Among 10 crystals that contain oxygen, one is sought whose effective hole mass is 2.04 mₑ within 0.10 mₑ. Calculations with PW91 in VASP 6.6.1 are run on one candidate after another. The crystal structures were relaxed beforehand with PBEsol. From earlier calculations, we already know the minimum direct gap of every candidate. The table lists them.

```
candidate	minimum direct gap (eV)
In2Au2S3O3 (C2)	0.94
MgZnGe2O6 (R3)	3.18
CaSeO4 (P6_222)	3.92
CaTeO4 (P6_222)	2.43
MgZnSi2O6 (R3)	4.83
Ti3SnPb2O9 (P4/mmm)	1.29
Au8SO3 (P-42m)	0.46
Mg3Zn5O8 (P3m1)	1.38
MgZnSn2O6 (R3)	2.17
TaNbAg2O6 (R-3)	1.54
```

Earlier results for crystals that contain oxygen show that those with a larger minimum direct gap mostly have a larger effective hole mass. We use this to choose the next candidate.

First up is Au8SO3, with an effective hole mass of 0.27 mₑ. The last result sits below the target. Next comes CaTeO4, with its larger minimum direct gap of 2.43 eV, and it gives 3.76 mₑ. That is too high, so next is a crystal with a smaller minimum direct gap. This is In2Au2S3O3, at 0.94 eV, and it gives 0.81 mₑ. The linear estimate is a minimum direct gap of about 1.56 eV. TaNbAg2O6, whose minimum direct gap is 1.54 eV, comes nearest and gives 1.76 mₑ. The value falls short, so we pick MgZnSn2O6, with a larger minimum direct gap of 2.17 eV. Its result is 2.03 mₑ. That matches 2.04 mₑ within the tolerance, so this is our crystal.